# Adjusting the share of Al replaced by B to reach a target mean nearest-neighbour distance in AlP (zinc blende)

The question was at which share of Al replaced by B the mean nearest-neighbour distance of AlP (zinc blende) comes to 2.18 Å, within 0.02 Å. I answered it by calculations with MACE-MPA-0 in MACE. The calculations can only be carried out at 0, 25, 50, 75 and 100 %, so the answer is limited to these settings.

A first run at 50 % gave a value of 2.11 Å. Since the value was too low and the direction was not yet known, I made a second run at 0 %, obtaining 2.38 Å. As the runs at 0 % and 50 % lie on either side of the target, the next run was at 25 %, between them, giving 2.18 Å. As this is within the tolerance, no further runs were needed. The search took three runs in total.